Which biaxial strain in the (0001) plane brings the minimum direct gap of SiGe5 (P-3m1) to 0.48 eV, within 0.02 eV? Calculations with r2SCAN in VASP can answer this. Please keep in mind that only -3, -2, -1 and 0 % can be computed. Intermediate settings are not accessible.

At 0 %, the calculation gives 0.22 eV. With the first run at the end of the available range giving a value that is too low, all remaining settings lie on one side of it. Of these, -2 % is tried next and gives 0.49 eV. This lies within the tolerance, so the search ends here. By interpolating the calculated results, the setting for exactly 0.48 eV comes out at approximately -1.93 %.